## Screening crystals that contain bismuth for a target Young's modulus

We look for a crystal with a Young's modulus of 183.5 GPa, within 5.0 GPa, among 14 crystals that contain bismuth. Each candidate is calculated separately with LDA, using SIESTA. The formation energy of each candidate is already known from earlier calculations and is listed in the table below.

| candidate | structure | formation energy (eV/atom) |
|---|---|---|
| Bi2Te2Se | R-3m | −0.3040 |
| AlGaBiP | Pmm2 | −0.1065 |
| In2BiP | P-4m2 | −0.0041 |
| Zn2BiBr | R3m | −0.0318 |
| NaBiO3 | R3c | −1.4286 |
| BiSbTe3 | P2/m | −0.1738 |
| SiPbBiSb | R3m | 0.2426 |
| Tl2BiSb | P4/mmm | 0.0257 |
| BiSbSe3 | R3m | −0.3408 |
| LiBiO3 | R3c | −1.5401 |
| NaLi5Bi2 | P3m1 | −0.5443 |
| BiSbTe3 | R3m | −0.1742 |
| Ba2BiAsO6 | Fm-3m | −2.3179 |
| Bi3Sb5 | R3m | 0.0075 |

The search is guided by a trend seen in earlier results for crystals that contain bismuth, where a higher formation energy mostly comes with a lower Young's modulus.

We begin with BiSbSe3, for which the calculation gives 75.2 GPa. As the result falls short of the target, we turn to a crystal with a lower formation energy, namely Ba2BiAsO6 (−2.3179 eV/atom), which yields 186.4 GPa. This is the crystal the search was looking for, so no further candidates need to be checked.